Setting the Poisson's ratio of AlCo (CsCl type) by variation of pressure

For AlCo (CsCl type), the pressure was sought at which the Poisson's ratio equalled 0.2490 to within 0.0006. The Poisson's ratio was calculated with PBEsol using Quantum ESPRESSO. The calculations were restricted to 0, 3, 6, 9 and 12 GPa, and no other settings were available.

A first calculation was carried out at 6 GPa and gave 0.2521. Being too high, the result called for a second run, since one run alone did not indicate the direction. At 0 GPa, the value was 0.2457. Drawing a straight line through the two most recent results gave an estimate of about 3.1 GPa. At 3 GPa, the nearest setting available, the value was 0.2490. This met the target of 0.2490 within the tolerance, and no further runs were made.